To find out at which biaxial strain in the (0001) plane the density of GeSnPbC (P3m1) equals 6.985 g/cm³ within 0.020 g/cm³, a series of PBEsol runs was made in VASP 6.6.1. Keep in mind that results exist only at -1.5, 0, +1.5 and +3 %.

A first calculation at −1.5 % comes out at 7.481 g/cm³. So far the result is too high. We know that stretching a crystal usually lowers its density, so the search moves to 0 %. That run gives 7.316 g/cm³. A straight line through the last two runs reaches the target at about +3.0 %. The nearest available setting is +3 %, which gives 6.994 g/cm³. That counts as a match for the target, and the search ends here after three runs.

The table below lists every run from the text above, from first to last.

| strain (%) | density (g/cm³) |
|---|---|
| −1.5 | 7.481 |
| 0 | 7.316 |
| 3 | 6.994 |